Finding a specified effective electron mass among crystals that contain selenium

We look for a crystal among 10 crystals that contain selenium whose effective electron mass is 0.491 mₑ, to within 0.020 mₑ. Each candidate is calculated separately with LDA, using SIESTA 5.4.2. Structural relaxation was done beforehand, with PBE+D3(BJ).

The table below lists the minimum direct gap of each candidate, known from earlier calculations.

```
candidate          minimum direct gap (eV)
WMo2SeS5 (P3m1)                      1.528
ZrSn2Se5S (P3m1)                     0.770
Ga2In2Se3S (P3m1)                    0.420
In4TeSeS2 (Cm)                       0.337
ScSbTeSe2 (R3m)                      0.680
Ga5InSe4S2 (Cm)                      0.723
ZrHfSeS5 (Pm)                        0.860
Ga3Te2Se (Cm)                        0.688
Al2SeS (P-6m2)                       2.267
Sn3Se5S (P3m1)                       0.663
```

To guide the choice, we rely on a trend seen in earlier results for crystals that contain selenium: where the minimum direct gap is larger, the effective electron mass is mostly larger as well. The first candidate is Ga2In2Se3S. Its effective electron mass comes out as 0.076 mₑ. That is too low, so a crystal with a larger minimum direct gap is next: Al2SeS, with a minimum direct gap of 2.267 eV. It gives 0.493 mₑ. This crystal is therefore the one we were looking for, and the search ends after two runs.